We have 12 crystals of space group P4/mmm. We want one whose formation energy is −0.50 eV/atom, give or take 0.10 eV/atom. The formation energy comes from MACE-MPA-0 calculations in MACE, one crystal after another. The table lists the mean nearest-neighbour distance for each candidate. These values come from earlier calculations.

```
candidate   mean nearest-neighbour distance (Å)
InCu6Sn                                  2.7306
Sn2SeS                                   2.9795
Ba2CaHf3O9                               2.2438
Fe2Ni3Pt                                 2.5391
ZrHfSn2O6                                2.2414
TiCdCo6C2                                2.0420
CaSn2PbO6                                2.2045
BaSrHfSnO6                               2.2379
ZnSiBi2                                  3.1407
SrZrSnPbO6                               2.2405
CaCd2PbO4                                2.3159
Pt5SiSn                                  2.5689
```

For crystals of space group P4/mmm, a larger mean nearest-neighbour distance mostly means a higher formation energy. We use this to choose the next candidate.

We start with SrZrSnPbO6. The result is −2.44 eV/atom. This is too low. So the next crystal should have a larger mean nearest-neighbour distance. We take Pt5SiSn, with mean nearest-neighbour distance 2.5689 Å. It gives −0.54 eV/atom. So the search ends with this crystal, close enough to −0.50 eV/atom.